The target is a mean nearest-neighbour distance of 2.441 Å for LiAgCl2 (Pmn2_1), with a tolerance of 0.001 Å. The setting to be varied is the biaxial strain in the (001) plane. All runs use PBE in the unnamed code. Calculations are available only at the following settings: -1, -0.5, 0, +0.5 and +1 %.

The first setting is 0 %. It gives 2.437 Å. So far the result is too low. It is known that stretching a crystal usually moves its atoms apart. The search therefore moves to +1 %. The value there is 2.444 Å. On a linear estimate, the target lies at about +0.57 %. The nearest setting we can use is +0.5 %. There the value is 2.441 Å. The result is close enough to 2.441 Å. The search is complete after three runs.